The question was what biaxial strain in the (10-10) plane brings the minimum optical phonon frequency of MoP (WC type) to 412.86 cm⁻¹, give or take 2.00 cm⁻¹. I searched for the answer with vdW-DF-cx in SIESTA 5.4.2. The settings available to me are -3, -2, -1 and 0 %, and nothing in between.

I began with 0 %, which gave 409.63 cm⁻¹. The value from my first run was too low, and that run had used the last setting available in that direction. That left one side only, so I tried −2 % and got 426.30 cm⁻¹. Since the runs at −2 % and 0 % bracket the target, I went to −1 % in between and got 418.32 cm⁻¹. I could not find a setting within the tolerance. The target, 412.86 cm⁻¹, lies between what I got for −1 % and for 0 %, which are next to each other in the list. 0 % is closer, with 409.63 cm⁻¹, and linear interpolation suggests the target would be reached near −0.4 %.